Finding the right biaxial strain in the (0001) plane for a chosen density in SiGe2Sn (P3m1)

The goal is a density of 4.64 g/cm³ for SiGe2Sn (P3m1), give or take 0.01 g/cm³. The question is what biaxial strain in the (0001) plane gets there. We use PET-OMat-S calculations in UPET to find out. Runs were possible at a fixed set of settings only. These were -1.5, -0.75, 0, +0.75 and +1.5 %.

The first run is at 0 %. It gives 4.70 g/cm³. It is known that stretching a crystal usually lowers its density. With the value too high, the search turns to +1.5 %. The result there is 4.59 g/cm³.

A straight line through the last two runs hits the target at about +0.82 %. The nearest available setting is +0.75 %. It gives 4.64 g/cm³. That is within the tolerance, and the search ends.